**Searching among crystals of space group I-4m2 for a given band gap**

One at a time, candidates from 11 crystals of space group I-4m2 are calculated with LDA in CP2K, until one shows a band gap of 2.24 eV within 0.09 eV. All structures used here had previously been relaxed with PBEsol.

Below, each candidate is listed with its mean atomic mass, which is known beforehand.

| candidate | mean atomic mass (u) |
|---|---|
| B3PN2 | 15.2 |
| B3SbN2 | 30.4 |
| Al2GaAs3 | 58.1 |
| Ti2CO2 | 27.9 |
| B3AsN2 | 22.6 |
| YSc2InN4 | 43.7 |
| Sc2Al4GaBN8 | 24.4 |
| GeBiSbSe4 | 102.8 |
| Ga2GeTe4 | 103.2 |
| Sc2AlGa2N5 | 32.6 |
| CaCoNiSn2 | 79.0 |

Among crystals of space group I-4m2, a higher mean atomic mass has mostly gone with a smaller band gap in earlier results, and the search uses this as a guide.

For the first candidate, Ga2GeTe4, the result is 0.00 eV. To bring the value up, a crystal with a lower mean atomic mass is chosen: Sc2Al4GaBN8, at 24.4 u. It gives 2.62 eV. Joining the last two results with a straight line points to a mean atomic mass of roughly 35.8 u. Of those left, Sc2AlGa2N5, at 32.6 u, is nearest. It gives 2.21 eV. This crystal is the one that was looked for, so the search ends after three runs.